I search 11 crystals of space group I-4m2 that contain arsenic for a longitudinal speed of sound of 4.75 km/s, allowing 0.10 km/s. One candidate at a time, I compute the longitudinal speed of sound with PET-OMat-S+D3(BJ) in UPET 0.3.1.

I use the known mean atomic mass of the candidates, given in the following table.

| candidate | mean atomic mass (u) |
|---|---|
| Al5As2P3 | 37.8 |
| GaIn2As3 | 87.4 |
| In2BAs2P | 70.2 |
| Al2InAs2P | 58.3 |
| Al2GaAsP2 | 43.4 |
| Al2InSbAs2 | 73.4 |
| In2CuAsTe2 | 103.9 |
| Al2InAs2N | 55.4 |
| Al2InAsP2 | 50.9 |
| In2AgAsTe2 | 111.3 |
| Al2BAsP2 | 33.6 |

I choose using a trend from earlier results for crystals of space group I-4m2 that contain arsenic: where the mean atomic mass is higher, the longitudinal speed of sound is mostly lower. I start with Al5As2P3, whose longitudinal speed of sound comes out as 6.90 km/s. The value is too high, so the next candidate is GaIn2As3, with a higher mean atomic mass of 87.4 u. It yields 4.14 km/s. A linear estimate from the last two results gives a mean atomic mass of about 76.4 u. The closest remaining candidate is Al2InSbAs2 (73.4 u), which yields 4.68 km/s. With this I have found the crystal for the target of 4.75 km/s after three runs.